A screen of crystals that contain tantalum by shear modulus

The target is a shear modulus of 52.63 GPa, within 6.00 GPa. There are 13 crystals that contain tantalum to choose from. Candidates are calculated one by one, using PET-OMAD-S in UPET 0.3.1.

For each candidate, the formation energy has already been calculated. The values are collected below.

<table>
<tr><th>candidate</th><th>structure</th><th>formation energy (eV/atom)</th></tr>
<tr><td>TiTa2Al8W</td><td>Imm2</td><td>-0.22</td></tr>
<tr><td>TaNb4C5</td><td>P-6m2</td><td>-0.25</td></tr>
<tr><td>Ta3VSi4</td><td>Pmm2</td><td>-0.35</td></tr>
<tr><td>Ta2NbCN2</td><td>Pm</td><td>-0.96</td></tr>
<tr><td>Ta4Si3Ge</td><td>Pmmm</td><td>-0.25</td></tr>
<tr><td>TaCu3Te4</td><td>P-43m</td><td>-0.20</td></tr>
<tr><td>TaMo</td><td>P4/nmm</td><td>-0.12</td></tr>
<tr><td>Ta3NbC4</td><td>C2/m</td><td>-0.68</td></tr>
<tr><td>TaGaGeC</td><td>R3m</td><td>0.29</td></tr>
<tr><td>TaNbVC3</td><td>I4mm</td><td>-0.58</td></tr>
<tr><td>HfTaWC3</td><td>Imm2</td><td>-0.54</td></tr>
<tr><td>TaNbSi</td><td>P3m1</td><td>-0.05</td></tr>
<tr><td>Ta2W2Si5Ge3</td><td>Pm</td><td>-0.32</td></tr>
</table>

Earlier results for crystals that contain tantalum show a trend. Those with a higher formation energy mostly have a lower shear modulus. This guides the choice. Ta2W2Si5Ge3 is calculated first. The result is 134.56 GPa. This lies above the target. A higher formation energy should help. TaGaGeC is taken next, with a formation energy of 0.29 eV/atom. The result is 20.38 GPa. This lies below the target. A lower formation energy should help. TaNbSi is taken next, with a formation energy of -0.05 eV/atom. The result is 54.23 GPa. That is close enough to 52.63 GPa. So this crystal is the answer. It took three runs.